The aim is to identify, among 12 crystals that contain antimony, a crystal whose density is 5.3 g/cm³ within 0.2 g/cm³. Candidates are calculated sequentially with PBEsol, using VASP 6.6.1.

For each candidate, the mean atomic mass is known in advance. The values are as follows.

| candidate | mean atomic mass (u) |
|---|---|
| GaIn2Sb2N (P3m1) | 92.8 |
| In4Ag3Sb (Pm) | 113.1 |
| Li2ScSbS4 (C2/m) | 38.6 |
| AlGa2InSb4 (P222) | 96.0 |
| AlGa2BSb4 (Cm) | 83.0 |
| Al5Ga3Sb4As4 (Cm) | 70.7 |
| Li2TaSbS6 (R3) | 50.9 |
| YSc3Pt4Sb4 (P-43m) | 124.3 |
| Tl2CdSnSb4 (Cm) | 140.9 |
| Al3Ga2InSb6 (Pm) | 88.8 |
| AlGaIn4Sb6 (Cm) | 107.2 |
| Al2Ga2Sb3P (R3m) | 73.7 |

Within crystals that contain antimony, earlier results associate a higher mean atomic mass mostly with a higher density, which guides the choice.

Starting with Al2Ga2Sb3P, the calculated density is 4.6 g/cm³.

Since the value falls short of the target, the search moves to a higher mean atomic mass and takes Al3Ga2InSb6 (88.8 u). Its result is 4.9 g/cm³.

From the last two results, a linear estimate locates the target at a mean atomic mass of about 108.9 u. AlGaIn4Sb6, at 107.2 u, is the closest candidate left and gives 5.4 g/cm³.

The value is within the tolerance of the target, so this is the crystal that was looked for, and three runs were needed.